At which pressure does the volume per atom of AlBN2 (Pmm2) reach 10.00 Å³, within 0.07 Å³? We answer this with calculations using rVV10 in the unnamed plane-wave code. Runs are available at 0, 1.5, 3, 4.5 and 6 GPa and at no other settings.

Starting at 0 GPa, the calculation returns 11.35 Å³. It helps to recall that pressure lowers the volume per atom. With the value too high, this points us toward 1.5 GPa, which gives 10.88 Å³.

Drawing a straight line through the last two results, we expect the target near 4.3 GPa. We run at 4.5 GPa, the closest setting we can use, and get 10.26 Å³. The straight line through our last two points crosses the target near 5.8 GPa. Running at 6 GPa, the closest setting, gives 10.03 Å³. That is within the tolerance, and no further runs are needed.

The table below lists every run described above, in the order in which it was made.

| pressure (GPa) | volume per atom (Å³) |
|---|---|
| 0 | 11.35 |
| 1.5 | 10.88 |
| 4.5 | 10.26 |
| 6 | 10.03 |